For WSi2 (I4/mmm), the isotropic strain is varied until the pressure reaches -13.4 GPa within 0.4 GPa, with each run calculated by r2SCAN in the unnamed code. At settings other than -5.62, -0.86, +1.31, +2.03, +2.24 and +4.34 %, no runs could be done.

A first run at -0.86 % results in 6.4 GPa. Up to this point the value was too high. It is known that compressing the lattice raises the pressure, so the search moved to +2.03 % and obtained -12.3 GPa. From a straight line through the last two runs, the target should be reached near +2.20 %. The run at +2.24 %, the nearest available setting, gives -13.4 GPa. The result lies close enough to -13.4 GPa to count as a match, and the search stopped here.